Our task is to find a crystal. It should have a band gap of 1.21 eV, within 0.06 eV. The candidates are 9 crystals that contain cadmium, and we calculate them one by one with r2SCAN in VASP.

Here is a table of the formation energy for all candidates. The values come from earlier calculations.

| candidate | formation energy (eV/atom) |
|---|---|
| ZnCd2TeSe2 (P-3m1) | -0.476 |
| ZnCd3Se4 (Pmc2_1) | -0.770 |
| Sr2CdWO6 (Imm2) | -2.580 |
| CdSe (zinc blende) | -0.753 |
| CdAg2SnS4 (Pmn2_1) | -0.459 |
| MgZnCd4Te6 (Cm) | -0.639 |
| RbCd2AsSe (I-4m2) | -0.567 |
| ZnCd3Se4 (Pm) | -0.762 |
| Cd3Pd (Cu3Au type) | -0.233 |

For crystals that contain cadmium, a higher formation energy mostly goes with a smaller band gap. Earlier results show this. It helps us pick the next candidate.

We start with Cd3Pd. The calculation gives 0.00 eV. The value lies below the target. The next candidate should have a lower formation energy. ZnCd3Se4 (Pmc2_1) has -0.770 eV/atom, and it gives 1.23 eV. So this crystal matches the target of 1.21 eV. We can stop the search now.